# Search over thickness of a film with (0001) faces for a prescribed electron affinity of TiNiO3 (R-3)

To identify the thickness of a film with (0001) faces giving an electron affinity of 6.78 eV (tolerance 0.03 eV) for TiNiO3 (R-3), we performed PBE calculations in VASP 6.6.1 at several settings. Runs are available at 4.6, 9.2, 13.8 and 18.4 Å and at no other settings.

A calculation at 9.2 Å gives a value of 4.83 eV.

As the result lies below the target and one point alone does not show which way to proceed, we tried 4.6 Å next, obtaining 2.23 eV.

The previous step increased the deviation from the target. The next setting, 18.4 Å, lies on the opposite side and gives 6.86 eV.

As the target falls between the results for 9.2 Å and 18.4 Å, the next run was placed at 13.8 Å. The value obtained is 6.79 eV.

This lies within the tolerance, and the search ends here.